Which crystal should we pick? The candidates are 11 crystals that contain hafnium. The goal is a band gap of 5.247 eV, within 0.200 eV. We compute the band gap of each candidate separately, with RPBE in GPAW. All structures had already been relaxed with PBE. The calculations here used those structures.

The table below lists the mean atomic mass of each candidate. These values are already known.

<table>
<tr><th>candidate</th><th>structure</th><th>mean atomic mass (u)</th></tr>
<tr><td>Hf3Ti</td><td>P4/mmm</td><td>145.8</td></tr>
<tr><td>KHf2BiO6</td><td>Pmm2</td><td>70.1</td></tr>
<tr><td>Zr2HfTiS8</td><td>C2/m</td><td>55.4</td></tr>
<tr><td>Hf5TaC4</td><td>P3m1</td><td>112.1</td></tr>
<tr><td>Zr2HfGeSe8</td><td>P-42m</td><td>88.8</td></tr>
<tr><td>HfO2</td><td>fluorite</td><td>70.2</td></tr>
<tr><td>HfSi2O6</td><td>C222</td><td>36.7</td></tr>
<tr><td>ZrHf3O8</td><td>I-42m</td><td>62.9</td></tr>
<tr><td>Hf6TaC7</td><td>C2/m</td><td>95.4</td></tr>
<tr><td>Hf6TaB7</td><td>C2/m</td><td>94.8</td></tr>
<tr><td>CaHf2PbO6</td><td>I-42m</td><td>70.0</td></tr>
</table>

Here a rule from crystals that contain hafnium helps. As the mean atomic mass goes up, the band gap mostly goes down in these crystals. We choose accordingly.

We begin with Hf5TaC4. Its calculated band gap is 0.000 eV.

With the result below the target, the search moved to HfSi2O6, whose mean atomic mass is lower at 36.7 u, and obtained 5.120 eV.

This crystal is the one we were looking for.